The pressure needed for a set mean nearest-neighbour distance of RbI (rock salt)

For RbI (rock salt), find the pressure that gives a mean nearest-neighbour distance of 3.7140 Å, within 0.0070 Å. Method MS2, program GPAW. Choice of setting is restricted to 0, 0.5, 1 and 1.5 GPa.

Run 1, at 1 GPa, gives 3.6158 Å. So far the value is too low. It is known that pressure usually brings the atoms closer together, so the next run uses 0 GPa and gives 3.7104 Å. That meets the target of 3.7140 Å within tolerance after two runs. Search complete.